# Finding the pressure that gives HgPbSe2 (R-3m) a chosen lattice parameter c

We want the lattice parameter c of HgPbSe2 (R-3m) to come to 20.4612 Å, within 0.0300 Å, and ask which pressure achieves this. The answer comes from MACE-MPA-0 calculations in MACE. The choice is restricted to 0, 1.5, 3 and 6 GPa, since these are the only settings at which a run can be made.

The search opens with a run at 0 GPa, which gives 20.6809 Å. So far the value is too high. Physics gives a clear hint here: pressure usually shortens the lattice parameters. Following that hint, we move to 3 GPa and obtain 20.3022 Å.

A linear estimate from the last two runs puts the target near 1.7 GPa. The nearest setting we can use is 1.5 GPa, and it gives 20.4775 Å. That is close enough to the target of 20.4612 Å, so we stop.